Among 16 crystals of space group I-4m2, a crystal with a mean nearest-neighbour distance of 2.618 Å, within 0.030 Å, was sought. The mean nearest-neighbour distance was calculated for one candidate at a time with SevenNet-0 in SevenNet 0.13.0. For all candidates, the mean atomic mass is already known and is given in the following table.

| candidate | mean atomic mass (u) |
|---|---|
| Ga2InP3 | 57.86 |
| CaMnIrP2 | 69.84 |
| BaNbMnP2 | 69.42 |
| AlGa2PN2 | 37.57 |
| Mg2Zn3O5 | 32.47 |
| LaTaSi2O8 | 42.00 |
| AlGa2As3 | 65.20 |
| Ga2SbP3 | 59.02 |
| CoNiCuRu | 70.56 |
| ZnCdTeSe | 96.09 |
| Mg3Se2S | 43.82 |
| HfVCN | 63.86 |
| TaVBi2O8 | 64.82 |
| NbGaO4 | 37.77 |
| CsKINO8 | 36.74 |
| Zn4CuO5 | 40.51 |

For crystals of space group I-4m2, earlier results indicate that the mean nearest-neighbour distance tends to be larger when the mean atomic mass is higher. This was used to select the next candidate.

The calculation for NbGaO4, taken first, yields 2.005 Å. To raise the result, a candidate with a higher mean atomic mass was selected: CoNiCuRu, with 70.56 u. It gives 2.559 Å. The result is too low. The next candidate, ZnCdTeSe, has a higher mean atomic mass (96.09 u) and gives 2.618 Å. With this result within the tolerance, the search is complete. It required three runs.